Which biaxial strain in the (11-20) plane gives ZnTe (P6_422) a volume per atom of 26.6 Å³, within 0.1 Å³? This is determined with BEEF-vdW in VASP. No settings other than -2.4, -1.2, 0, +1.2 and +2.4 % are available for runs.

A first run at 0 % yields 27.4 Å³. So far the result is too high, and because stretching a crystal usually gives it more volume, the search moves to -1.2 %: 27.0 Å³. Taking the last two runs as a straight line, the target falls at about -2.4 %. The closest setting available, -2.4 %, yields 26.6 Å³. This is within the tolerance. The search is complete after three runs.